The aim is to find the strain along [111] under uniaxial stress at which SiGe (zinc blende) reaches a density of 4.005 g/cm³, to within 0.006 g/cm³. We use LDA calculations, run in CP2K 2026.2. Calculations are only available at the following settings: -2, -1, 0, +1 and +2 %.

Our first run is at 0 % and gives 4.062 g/cm³. The value so far is too high. Since stretching a crystal usually lowers its density, the next setting to try is +1 %, which gave 4.035 g/cm³.

Drawing a straight line through the last two results puts the target at about +2.1 %. We run at +2 %, the closest setting available, and get 4.006 g/cm³. With that, the result is within the tolerance and the search is done.